The aim here is to find the pressure at which the effective electron mass of AlB5N6 (Amm2) comes to 0.502 mₑ, within 0.008 mₑ. Each step is an LAK calculation run in VASP 6.6.1. The crystal structures had been relaxed beforehand with a different method, rev-vdW-DF2. Since calculations could be done at 0, 1.5, 3, 4.5 and 6 GPa only, the question must be answered among these values.

The first run, at 4.5 GPa, gives 0.527 mₑ. We are above the target, but one result is not enough to fix the direction. A run at 1.5 GPa gives 0.603 mₑ. The linear estimate from the last two runs is about 5.5 GPa. The nearest setting we can use is 6 GPa, giving 0.502 mₑ. This lies within the tolerance, so 0.502 mₑ counts as reached after three runs in total.